**Finding the biaxial strain in the (001) plane at which Sn4TeSe2S (Pmm2) attains a chosen strain normal to the plane**

This section concerns the biaxial strain in the (001) plane needed for the strain normal to the plane of Sn4TeSe2S (Pmm2) to reach 1.220 %, within a tolerance of 0.200 %. I ran LDA calculations in SIESTA 5.4.2 at successive settings. Calculations can be carried out only at the following settings: -2, -1, +1 and +2 %.

My first run used +1 % and gave a value of -0.721 %. The value obtained so far was too low. Since a crystal that is stretched in a plane usually gets thinner across it, I chose -2 % as the next setting, which gave 1.592 %.

I next ran at -1 %, between -2 % and +1 %, whose results bracket the target. This gave 0.792 %. For the adjacent settings -2 % and -1 %, the results enclose 1.220 % but remain outside the tolerance. I found the closest agreement for -2 %, with 1.592 %. Linear interpolation between -2 % and -1 % suggests that the target corresponds to about -1.5 %.